It was to be determined at which thickness of a film with (10-10) faces the mean nearest-neighbour distance of CdSe (wurtzite) comes to 2.5864 Å within 0.0010 Å. Calculations were performed with VASP 6.6.1 at the r2SCAN level. The accessible settings are restricted to 3.7, 7.5, 11.2 and 14.9 Å, and no runs are possible at any other value.

The first run, at 14.9 Å, gave 2.6185 Å.

A value above the target was obtained in the first run, which used a setting at one end of the range. The search is therefore continued on the one remaining side, with 11.2 Å. The result is 2.6062 Å.

Although the change was in the right direction, it was insufficient. A run at 7.5 Å, further on, yielded 2.5862 Å.

The tolerance is met, and the search is concluded with three runs in total.